A target Debye temperature among crystals of space group Im-3m

Which of 14 crystals of space group Im-3m has a Debye temperature of 264.87 K, within 10.00 K? Candidates are calculated one at a time, using PBEsol in Quantum ESPRESSO 7.5.

The table lists the mean nearest-neighbour distance for each candidate. The values come from earlier calculations.

```
candidate  mean nearest-neighbour distance (Å)
TiAl3Ru4                                2.5918
Ta7W                                    2.8231
Sc4AlRu3                                2.7771
Sc3TiRu4                                2.7114
CsRb3Cl4                                3.4118
Mg4AuRh3                                2.6961
AlRu4Si3                                2.5253
TiRu4Si3                                2.5406
Al3Ru4Si                                2.5562
Sc4Al3Ru                                2.8573
ScZr3Ru4                                2.7847
Al4Ni3Pt                                2.5317
YSc3Ag4                                 2.9752
Nb7Au                                   2.8204
```

For crystals of space group Im-3m, mean nearest-neighbour distance and Debye temperature tend to move in opposite directions. Earlier results show a larger mean nearest-neighbour distance mostly paired with a lower Debye temperature. This steers the choice.

First up: AlRu4Si3, with a calculated Debye temperature of 543.31 K. That is too high. The next candidate has a larger mean nearest-neighbour distance: YSc3Ag4, at 2.9752 Å. It gives 269.42 K. This crystal meets the target of 264.87 K. The search stops.